Which of 13 crystals that contain silicon reaches a volume per atom of 12.14 Å³, within 0.40 Å³? To answer this, I computed the volume per atom of one candidate at a time with SCAN in VASP 6.6.1. I list below the mean atomic mass of each candidate, which is known in advance.

| candidate | structure | mean atomic mass (u) |
|---|---|---|
| HfTaSi | P4/nmm | 129.17 |
| SiGeO4 | P321 | 27.45 |
| SiSe2 | rutile | 62.01 |
| SiH2Se | P4/mmm | 27.27 |
| VCo2NiSi2 | P2_1/m | 47.28 |
| CoNiPtSi6 | I4mm | 53.47 |
| SiSn2Pb5 | R3m | 162.69 |
| CaSiN2 | I-42d | 24.04 |
| WSiC2 | P6_3mc | 58.99 |
| Zr2HfWSi4 | Pm | 82.14 |
| TiMoSi2 | Pmm2 | 50.00 |
| SiO2 | Pa-3 | 20.03 |
| WMoSi2Ge2 | P4mm | 80.20 |

I chose candidates using a trend seen in earlier results for crystals that contain silicon: those with a higher mean atomic mass mostly also have a larger volume per atom.

1. The first candidate was TiMoSi2, for which I obtained a volume per atom of 14.41 Å³.
2. Since the result is above the target, the next candidate was SiGeO4, with a lower mean atomic mass of 27.45 u. This gave 16.67 Å³.
3. The calculation for SiGeO4 departs from the rule of thumb, moving away from the target. Other factors besides the mean atomic mass evidently play a role. I proceeded with the search. Since the result is above the target, the next candidate was SiO2, with a lower mean atomic mass of 20.03 u. This gave 7.29 Å³.
4. The result lies below the target, which calls for a higher mean atomic mass. I took SiH2Se, at 27.27 u, and its calculation gave 13.44 Å³.
5. The result lies above the target, which calls for a lower mean atomic mass. I took CaSiN2, at 24.04 u, and its calculation gave 11.97 Å³.

With this result inside the tolerance, I identified this crystal as the one sought.